The target is a density of states near the Fermi level of 0.879 states/eV per atom, within 0.030 states/eV per atom, among 16 crystals that contain iridium. Each candidate's density of states near the Fermi level is calculated in turn with WC in FLEUR. The crystal structures had been relaxed with r2SCAN before these calculations. The candidates and their known mean atomic masses are as follows.

\begin{tabular}{lrr}
\hline
candidate & structure & mean atomic mass (u) \\
\hline
Ti3Cu5IrW & Amm2 & 84 \\
NbIr & P4/mmm & 143 \\
CuIrWMo & Pmm2 & 134 \\
Al3Ir5 & Cmmm & 130 \\
Ir5Ru & C2/m & 177 \\
Al4CuIr5 & P4/mmm & 113 \\
Ba2IrO4 & I4/mmm & 76 \\
Ni2IrSi6 & I4/mmm & 53 \\
Al2Ir & antifluorite & 82 \\
CuIr & Cmmm & 128 \\
TiPtIr2Si4 & Pm & 92 \\
Al6CuIr & P-6m2 & 52 \\
IrS2 & rutile & 85 \\
Ir2Si & P6\_3/mmc & 138 \\
NiPd2IrSi4 & Pm & 72 \\
AuIr & CsCl type & 195 \\
\hline
\end{tabular}

The choice of candidates rests on earlier results for crystals that contain iridium: those with a higher mean atomic mass mostly have a higher density of states near the Fermi level.

First candidate: Ti3Cu5IrW, giving 0.714 states/eV per atom.

Below the target. Al4CuIr5 has a higher mean atomic mass, 113 u, and gives 0.273 states/eV per atom.

Against the rule of thumb, Al4CuIr5 moved the value away from the target. The mean atomic mass evidently does not decide alone. I continued from there. Since the value is too low, the next choice is Ir5Ru, whose mean atomic mass is higher at 177 u. The result is 0.865 states/eV per atom.

This is the crystal in question. The search is finished after three runs.